**Finding a crystal with the right net spin moment per atom among crystals that contain iron**

Which of these 8 crystals that contain iron has a net spin moment per atom of 1.733 μB, give or take 0.050 μB? We go through them one by one, computing the net spin moment per atom with PBE in the unnamed plane-wave code.

To start with, this is the density of states near the Fermi level of each candidate from earlier calculations:

```
candidate  structure  DOS within 0.2 eV of the Fermi level (states/eV per atom)
Fe2Ni5Pt        Pmmm                                                        0.8
FeCo2Au4        R-3m                                                        1.1
Fe3CoNiPt       Amm2                                                        0.9
Zn2Fe6BN      P4/mmm                                                        0.9
MnFeW2        P4/mmm                                                        1.1
Sr2NbFeO6     P4/mmm                                                        0.3
FeNi       CsCl type                                                        1.6
Ta2MnFe       P4/mmm                                                        0.7
```

We lean on earlier results for crystals that contain iron here, which show that those with a higher density of states near the Fermi level mostly also have a larger net spin moment per atom.

The first candidate is MnFeW2, with a net spin moment per atom of 0.558 μB. We're below the target, so we pick FeNi, whose density of states near the Fermi level of 1.6 states/eV per atom is higher. That gives 1.753 μB. With that result, close to 1.733 μB, this crystal is the one the search was looking for.